This entry searches 14 crystals of four elements for an elastic constant C13 of 39.56 GPa, within 5.00 GPa. Each candidate is calculated in turn with MACE-MPA-0 in MACE 0.3.16.

The volumes per atom of the candidates come from earlier calculations. They are as follows.

| candidate | structure | volume per atom (Å³) |
|---|---|---|
| La2AlRuO6 | P4/mmm | 11.9 |
| Li2BiSbO6 | R3 | 12.4 |
| CoNiIrSi6 | P3m1 | 14.0 |
| ZrHfGe2O8 | P422 | 10.6 |
| Sc2AlGaP4 | P3m1 | 23.6 |
| CaNbAsO6 | P312 | 13.0 |
| GeSb2Te2Se2 | R-3m | 27.4 |
| TiNb2CN2 | I4mm | 10.6 |
| CaLa2SiO6 | R-3 | 12.6 |
| Ba2SrNb3O9 | P-3m1 | 14.1 |
| AgAuPd2Ge2 | P3m1 | 17.0 |
| Al2In3As4P | R3m | 26.3 |
| GaIn2Sb2As | P3m1 | 31.9 |
| ErFeNiSi2 | I-4m2 | 14.8 |

Within crystals of four elements, the elastic constant C13 is mostly lower where the volume per atom is larger. Earlier results show this trend. It guides which candidate comes next.

First candidate: La2AlRuO6, with an elastic constant C13 of 138.19 GPa. Too high. Al2In3As4P is chosen next for its larger volume per atom of 26.3 Å³. The result is 35.86 GPa. This crystal is the one sought. The search ends.